The question is which of 9 crystals of two elements has a band gap of 3.63 eV, within 0.20 eV. The band gap is calculated with DD-r2SCANH in VASP, one candidate at a time. The geometries come from a prior relaxation with PBEsol. The table lists the known mean atomic mass of each candidate.

```
candidate    structure  mean atomic mass (u)
TlCl         rock salt                119.91
SnSe2             Fdd2                 92.22
Al2O3             Cmcm                 20.39
ZnSe       zinc blende                 72.18
GaN           wurtzite                 41.87
CdSe       zinc blende                 95.69
Al2O3             R-3c                 20.39
GeSe2            I-42d                 76.86
Al2O3           I4/mmm                 20.39
```

Among crystals of two elements, a higher mean atomic mass mostly goes with a smaller band gap. Earlier results show this. The search uses it as a guide.

First, Al2O3 (Cmcm) is tried. Its band gap is 8.02 eV. Too high. The next pick is ZnSe, whose mean atomic mass is higher, at 72.18 u. It gives 2.77 eV. Too low. The next pick is GaN, whose mean atomic mass is lower, at 41.87 u. It gives 3.60 eV. This is the crystal looked for. The search concludes.